# Finding the pressure at which IrO2 (rutile) reaches a target lattice parameter c

The task is to tune the pressure for IrO2 (rutile) until its lattice parameter c is 3.1414 Å, give or take 0.0006 Å. Each run is a PET-OMAD-S calculation in UPET 0.3.1. Only 0, 1.5, 3 and 6 GPa can be used as settings.

The search begins at 0 GPa, where the value is 3.1536 Å. So far the value is too high. Physics helps here: pressure usually shortens the lattice parameters. The next run therefore uses 1.5 GPa and gives 3.1505 Å. A straight line through the last two runs reaches the target at about 5.9 GPa. The nearest available setting is 6 GPa. It gives 3.1417 Å. The result lies within the tolerance, so the search is over.